## Finding the biaxial strain in the (001) plane that gives HfS3 (P2_1/m) a target volume per atom

Calculations with r2SCAN+rVV10, done in VASP, are used to find the biaxial strain in the (001) plane at which the volume per atom of HfS3 (P2_1/m) comes to 21.59 Å³, within a tolerance of 0.06 Å³. For reference, the available settings are 0, +1.5, +3 and +4.5 %, and no others.

The first run, at +1.5 %, gives 20.77 Å³.

So far the result is too low, and stretching a crystal usually gives it more volume. The search therefore continues with +4.5 %, and the value becomes 21.62 Å³.

The result meets the target within the tolerance, which ends the search after two runs.

By interpolation, the value would equal 21.59 Å³ at about +4.39 %.